**Crystals of three elements screened for band gap**

The target is a band gap of 2.740 eV, within 0.100 eV. The candidates are 9 crystals of three elements. They are calculated one after the other with HSEsol in VASP 6.6.1. The geometries used here were relaxed with PBEsol first.

The mean atomic mass is known for every candidate. It is given below:

```
candidate	mean atomic mass (u)
Zn3SeS2 (R3m)	57
Cs2PdBr6 (Fm-3m)	95
GeSnO4 (I4_1md)	43
ScAgO2 (P6_3/mmc)	46
NiCN2 (Cmcm)	25
Si5GeSn2 (Cmm2)	56
Al2CdS4 (I-4)	42
Cd3TeSe2 (P3m1)	104
Al2SbAs (P3m1)	63
```

Among crystals of three elements, those with a higher mean atomic mass mostly have a smaller band gap. We use this trend to choose the next candidate.

We start with ScAgO2, which gives 3.642 eV. Above target. We move to a higher mean atomic mass and calculate Zn3SeS2, at 57 u. This gives 2.697 eV. Zn3SeS2 gives 2.697 eV and meets the target. The search needed two runs.